For GeC (P3m1), the pressure giving a density of 6.08 g/cm³ (within 0.03 g/cm³) is determined by a series of PET-OMat-S runs in UPET. Calculations are available for 0, 5, 10 and 20 GPa only.

The search is started at 0 GPa, which gives 5.76 g/cm³.

The result is too low, and pressure raises the density. The next setting is therefore 10 GPa, for which 6.09 g/cm³ is obtained.

This is within the tolerance, and the search is ended.